We search for the biaxial strain in the (001) plane that brings the density of states near the Fermi level of Zr2Rh (I4/mcm) to 1.293 states/eV per atom within 0.005 states/eV per atom, using PBEsol in the unnamed plane-wave code. The available runs cover -2.25, -1.5, -0.75 and 0 % and no settings in between.

A first calculation at -0.75 % returns 1.329 states/eV per atom. The value exceeds the target. A single run gives no direction, so we try 0 % next and get 1.363 states/eV per atom. The straight line through the two latest runs hits the target at about -1.54 %. We take -1.5 %, the nearest setting, and obtain 1.293 states/eV per atom. This is close enough to 1.293 states/eV per atom to meet the tolerance, so no further runs follow.